At which biaxial strain in the (001) plane does the density of Zn3P2 (P4_2/nmc) come to 4.69 g/cm³, within 0.01 g/cm³? We answered this with PET-OMat-S+D3(BJ) calculations in UPET. Only -1, 0, +1 and +2 % are available as settings for the runs.

Starting at 0 %, we obtain 4.77 g/cm³. The current result is too high. Because stretching a crystal usually lowers its density, the search moved to +2 %, which gave 4.69 g/cm³. This is within the tolerance, and the search ends.